**Finding among crystals of space group Cc a crystal with a given effective electron mass**

Which of 14 crystals of space group Cc has an effective electron mass of 0.63 mₑ, within 0.02 mₑ? The effective electron mass is calculated for one candidate at a time with r2SCAN in the unnamed plane-wave code.

Earlier calculations provide the band gap for every candidate, as shown in the following table.

```json
[
  {"candidate": "AgHgAsTe3", "band gap (eV)": 1.0},
  {"candidate": "In3AsP2", "band gap (eV)": 0.7},
  {"candidate": "Ga2InAsP2", "band gap (eV)": 1.3},
  {"candidate": "GaIn2AsP2", "band gap (eV)": 1.0},
  {"candidate": "BaSrIn2O5", "band gap (eV)": 1.5},
  {"candidate": "NaH3SeO5", "band gap (eV)": 4.6},
  {"candidate": "GaCuSiO4", "band gap (eV)": 0.9},
  {"candidate": "GaCuSeS", "band gap (eV)": 0.9},
  {"candidate": "GaCuTeS", "band gap (eV)": 0.9},
  {"candidate": "Sb2TeSeS", "band gap (eV)": 1.3},
  {"candidate": "AlGaTeS2", "band gap (eV)": 2.4},
  {"candidate": "Ga2TeSeS", "band gap (eV)": 2.3},
  {"candidate": "BeCd2Se3", "band gap (eV)": 1.8},
  {"candidate": "ZnCd3HgSe5", "band gap (eV)": 0.8}
]
```

Among crystals of space group Cc, a larger band gap has mostly gone with a larger effective electron mass in earlier results. This trend guides the choice of candidates.

1. Starting with GaIn2AsP2, the calculated effective electron mass is 0.07 mₑ.
2. The result is below the target. The search therefore moves to a crystal with a larger band gap, AlGaTeS2 (2.4 eV), which gives 0.42 mₑ.
3. The last result falls short of the target, so NaH3SeO5 is calculated next, with a larger band gap of 4.6 eV. It gives 0.64 mₑ.

This crystal is the one that was looked for, so the search ends here.